**Finding the biaxial strain in the (100) plane that gives Cs2SbCl6 (I4_1/amd) a chosen mean nearest-neighbour distance**

At which biaxial strain in the (100) plane does the mean nearest-neighbour distance of Cs2SbCl6 (I4_1/amd) come to 2.7247 Å, within 0.0020 Å? We answer this with PBEsol calculations in VASP. We can run the calculation at -4.5, -3, -1.5 and 0 %, and at no other setting.

At 0 %, the first run yields 2.7611 Å.

The value so far is too high. We know that stretching a crystal usually moves its atoms apart. The next setting is therefore -1.5 %. It gives 2.7519 Å.

The step helped, but not enough. We continue to -3 %. This gives 2.7386 Å.

A straight line through the last two runs reaches the target at about -4.6 %. The nearest available setting is -4.5 %. It gives 2.7252 Å.

This is within tolerance. The answer is -4.5 %, where the value is 2.7252 Å. The search used four runs.